Aim: find the biaxial strain in the (110) plane at which CaLi2ZrAs4 (P4mm) has a mean nearest-neighbour distance of 2.689 Å, within 0.001 Å, using LAK in VASP. The only available settings are -0.75, 0, +0.75 and +1.5 %.

First run at 0 %: 2.704 Å.
The current result is too high. This points to -0.75 %, because stretching a crystal usually moves its atoms apart, and the run at -0.75 % gives 2.689 Å.
That is close enough to the target of 2.689 Å, and the search stops after two runs.